**Finding the biaxial strain in the (001) plane at which SrCaF4 (P4/mmm) attains a chosen density**

At what biaxial strain in the (001) plane does SrCaF4 (P4/mmm) reach a density of 3.976 g/cm³, within 0.008 g/cm³? I addressed this with a series of r2SCAN calculations in the unnamed code. Calculations can be carried out only at the following settings: -3, -2, -1 and 0 %.

The first run, at 0 %, gave 3.814 g/cm³. It is known that stretching a crystal usually lowers its density. As my value so far was too low, I moved to -1 %, where the calculation gave 3.866 g/cm³. A linear estimate from the last two runs places the target near -3.1 %. I therefore ran at -3 %, the closest setting available, and obtained 3.972 g/cm³. This lies within the tolerance around the target of 3.976 g/cm³, so I ended the search after three runs.